**A crystal with the wanted elastic constant C33 among crystals of space group R32 that contain oxygen**

Among 10 crystals of space group R32 that contain oxygen, I looked for one with an elastic constant C33 of 297.62 GPa, within 6.00 GPa, calculating one at a time with MACE-MPA-0 in MACE.

From calculations done before, the volume per atom of each candidate is as follows:

```
candidate  volume per atom (Å³)
MgSiO3                     8.93
LiCuOs2O6                 10.25
VAlO3                      9.64
Lu2YAlO6                  13.62
LaCo2BO6                  10.89
PbGeO3                    13.33
ScInO3                    12.65
VCrO3                     10.48
ZnSnO3                    11.84
LiAgSb2O6                 11.83
```

To choose, I relied on what earlier results show for crystals of space group R32 that contain oxygen: where the volume per atom is larger, the elastic constant C33 is mostly lower.

The first candidate was MgSiO3, and its elastic constant C33 came out as 425.96 GPa.

The value was above the target. Going to a larger volume per atom meant LaCo2BO6, at 10.89 Å³, which gave 142.70 GPa.

A linear estimate from the last two results gives a volume per atom of about 9.82 Å³. The nearest candidate still left was VAlO3 (9.64 Å³), which gave 297.48 GPa.

This one fits, and the search ended after three runs.